Using PW91 in SIESTA, I look for the pressure at which Ba2SrTi3O9 (Cmmm) reaches a lattice parameter a of 5.6048 Å, within 0.0090 Å. Runs are available at 0, 5, 10 and 20 GPa and at no other settings.

I start at 0 GPa and obtain 5.6544 Å. The value so far is too high. Since pressure usually shortens the lattice parameters, I moved to 10 GPa, which gives 5.5565 Å.

A linear estimate from the two latest runs gives about 5.1 GPa. The closest setting I can use is 5 GPa. It gives 5.6019 Å. This result lies within the tolerance of the target, and I stop after three runs.